# Matching a target band gap within crystals that contain selenium

Which of 9 crystals that contain selenium reaches a band gap of 1.42 eV, within 0.09 eV? LDA calculations in Elk test one candidate at a time. Structures come from an earlier relaxation with HSE06.

The table gives the known mean atomic mass for every candidate.

| candidate | mean atomic mass (u) |
|---|---|
| MgSe (zinc blende) | 52 |
| Mg2SeS (P-4m2) | 40 |
| InAgTeSe (I2_12_12_1) | 107 |
| PbSe (rock salt) | 143 |
| MgPb2SeS2 (I4/mmm) | 97 |
| Mg4TeSe3 (Pm-3m) | 58 |
| CdSe (zinc blende) | 96 |
| AlAgSe2 (I-42d) | 73 |
| MgSn2SeS2 (I4/mmm) | 67 |

Since a higher mean atomic mass has mostly meant a smaller band gap for crystals that contain selenium in earlier results, the next candidate is picked by its mean atomic mass.

1. First candidate: AlAgSe2, with a band gap of 1.00 eV.
2. The result is too low. Next comes Mg4TeSe3, whose mean atomic mass is lower (58 u). It gives 1.11 eV.
3. Since the result falls short of the target, the next candidate is chosen with a lower mean atomic mass. This is MgSe, with a mean atomic mass of 52 u, and its calculation yields 2.39 eV.

Search closed without a match. The results so far and the search rule place the wanted crystal at a mean atomic mass between 52 u and 58 u, but none of the untried candidates falls in that range. The closest result was that of Mg4TeSe3, at 1.11 eV.